### Worked example: the biaxial strain in the (001) plane at which Y6AlPbC2 (P4/mmm) reaches a given density

The task is to find the biaxial strain in the (001) plane at which Y6AlPbC2 (P4/mmm) has a density of 6.17 g/cm³, within 0.01 g/cm³. Each trial is an LDA calculation in GPAW. The settings at which a run can be made are -3, -2, -1 and 0 %, and none besides.

A first calculation at 0 % yields 5.96 g/cm³. Our value is too low at this stage. Since stretching a crystal usually lowers its density, the next setting to try is −1 %, and it gives 6.06 g/cm³. The straight line through the last pair of points crosses the target at about −2.1 %, so the next run is at −2 %, the nearest setting. It yields 6.16 g/cm³. The value is now close enough to 6.17 g/cm³, and no further runs are needed.